At what pressure does the effective hole mass of CaSnB2O6 (R-3) reach 2.32 mₑ, to within 0.01 mₑ? This is answered with a series of PBEsol calculations in ABINIT. The permitted settings are fixed at 0, 3, 6 and 12 GPa, and no other values can be requested.

At 0 GPa, the initial run yields 2.49 mₑ.

The first run used a setting at the end of the available range, and its result was too high. Only settings on one side therefore remain, and the next to try is 3 GPa, which gives 2.43 mₑ.

A linear estimate from the last two results puts the target at roughly 8.5 GPa, so the next run is at 6 GPa. It gives 2.38 mₑ.

Drawing a straight line through the two most recent points suggests about 9.6 GPa. The closest setting that can be used is 12 GPa, yielding 2.32 mₑ.

With this value inside the tolerance, the workflow finishes.